Among 10 films that contain strontium, we looked for an ionisation energy of 4.77 eV to within 0.10 eV, calculating one candidate at a time with r2SCAN in VASP. All calculations started from structures that had been relaxed with PBEsol.

Each candidate's band gap had been calculated earlier. These values are given below.

| candidate | crystal structure | film | band gap (eV) |
|---|---|---|---|
| Sr2ZnWO6(010) | P2_1/c | 11.2 Å | 2.505 |
| BaSrTiO4(100) | I4mm | 9.8 Å | 2.073 |
| Sr2Zn2BiAsF2(100) | – | 8 Å, Bi at the surface | 0.327 |
| Sr2Ca2H7Br(010) | – | 14 Å, Br at the surface | 3.590 |
| SrZrO3(100) | Pnma | 11.6 Å | 4.138 |
| SrCa4S5(11-20) | R-3m | 6.1 Å | 1.873 |
| SrCuSb(11-20) | P6_3/mmc | 8.9 Å | 1.058 |
| SrAl2Si2(11-20) | P-3m1 | 12.5 Å | 0.275 |
| SrS(001) | rock salt | 17.9 Å | 2.817 |
| Sr3Cl2F4(111) | – | 10 Å, Cl at the surface | 5.966 |

We used a trend from earlier results for films that contain strontium: those with a larger band gap mostly have a higher ionisation energy.

The first candidate was SrCuSb(11-20), and its ionisation energy came out as 3.75 eV. Too low. The next candidate, BaSrTiO4(100), had a larger band gap of 2.073 eV and came out at 3.89 eV. Since the result was too low, we chose SrS(001), with a larger band gap (2.817 eV). Its result was 4.75 eV. The result was within the tolerance, and the search ended with this crystal.